### How the biaxial strain in the (001) plane controls the volume per atom of Ga2HgSe4 (I-4)

The task is to find the biaxial strain in the (001) plane at which Ga2HgSe4 (I-4) has a volume per atom of 24.989 Å³, to within 0.040 Å³, using calculations with PBEsol in GPAW. You are limited to the settings -2, -1, 0, +1 and +2 %, and no runs can be made at values in between.

The first calculation, at 0 %, yields 25.471 Å³.

Our current result is too high, and we know that stretching a crystal usually gives it more volume. This tells us which side of the range to search, and the next run, with -2 %, gives 24.992 Å³. That is close enough to the target of 24.989 Å³, and the search stops after two runs.